Candidates come from a set of 11 crystals that contain tantalum, and PBEsol calculations in SIESTA give the formation energy of each in turn until one reaches −0.6403 eV/atom, within 0.0800 eV/atom.

For each candidate, earlier calculations supply the volume per atom, shown in the table that follows.

```
candidate  structure  volume per atom (Å³)
TaNbN2            C2                10.666
Ti2TaRu3      P4/mmm                14.626
BaLu2Ta        P-6m2                27.105
TiTaNbAl9       Fmm2                15.658
TaW2MoC4        Pmm2                10.523
TaSnPbC         P3m1                21.154
LaYTaNbO8         P2                12.841
TaVN2          P-6m2                 9.625
TaNbCN           R3m                10.874
Zr2TiTaN2       Amm2                14.199
Ta6PdPt       P4/mmm                16.796
```

Among crystals that contain tantalum, a larger volume per atom mostly goes with a higher formation energy, according to earlier results. The search uses this to choose among the candidates.

1. For the first candidate, Zr2TiTaN2, the calculation yields a formation energy of −1.4601 eV/atom.
2. Since the value is too low, the next choice is Ta6PdPt, with a larger volume per atom of 16.796 Å³. The calculation returns −0.2087 eV/atom.
3. The last two results suggest, by a linear estimate, a volume per atom of about 15.900 Å³, so the next candidate is TiTaNbAl9 (15.658 Å³). Its result is −0.3928 eV/atom.
4. We next calculate Ti2TaRu3, whose volume per atom of 14.626 Å³ lies nearest to the estimate of about 14.128 Å³ from a straight line through the last two results. It gives −0.6349 eV/atom.

That identifies the crystal in question, which ends the search after four runs.